### Finding the pressure for a set band gap in AlGa2InO6 (Cm)

Runs with PW91 in GPAW 26.7.0 determine the pressure at which AlGa2InO6 (Cm) has a band gap of 2.48 eV, within 0.03 eV. The geometries rest on a prior relaxation with PBE, a different method from the one used for the values. Runs are possible at 0, 3, 6, 9 and 12 GPa only.

The first run, at 0 GPa, gives 1.67 eV. The first result, from a setting at the end of the range, lies below the target. The remaining settings all lie on one side, and the search picks 3 GPa from them. This run returns 1.87 eV. A straight line through the two latest results meets the target near 12.1 GPa. The closest available setting is 12 GPa, which gives 2.48 eV. With this result inside the tolerance, the search concludes after three runs.